Determination of the biaxial strain in the (001) plane at which TiSiO4 (Pnc2) attains a specified effective electron mass

This entry determines, by calculations with PBE in Quantum ESPRESSO 7.5, the biaxial strain in the (001) plane that brings the effective electron mass of TiSiO4 (Pnc2) to 2.19 mₑ within 0.02 mₑ. The settings open to calculation are restricted to -3, -2, -1 and 0 %.

The search begins at 0 %, which gives 2.31 mₑ.

At the extreme setting used first, the value was too high. This leaves only the settings on one side to be tried. The run at −1 % gives 2.19 mₑ. The result meets the target within the tolerance, and the search stops here, after two runs.